### Search over biaxial strain in the (100) plane for a target volume per atom in HfCdSi2O7 (C2)

The target is a volume per atom of 12.47 Å³ for HfCdSi2O7 (C2), with a tolerance of 0.02 Å³. We vary the biaxial strain in the (100) plane and compute each setting with PET-OMat-S in UPET 0.3.1. We restrict the calculations to the settings -2.4, -1.6, -0.8 and 0 %, since the setup admits no others.

Starting at 0 %, we find 12.56 Å³. So far the value is too high. We know that stretching a crystal usually gives it more volume. The next run therefore uses −0.8 % and returns 12.46 Å³. This is close enough to the target of 12.47 Å³, and the protocol ends after two runs. Interpolating between the runs, we place exactly 12.47 Å³ at about −0.720 %.